The target is an ionisation energy of 6.23 eV for NaCl (rock salt), within 0.01 eV. We calculate with PBE in GPAW 26.7.0 to locate the thickness of a film with (110) faces that gives it. Runs are available at 6, 10.1, 14.1 and 18.1 Å and at no other setting.

The search begins at 6 Å, which gives 6.09 eV. Because the first run sits at an extreme setting and falls short of the target, every remaining candidate lies on one side of it. The next run uses 10.1 Å and yields 6.23 eV. That meets the target of 6.23 eV within the tolerance, and the search stops after two runs.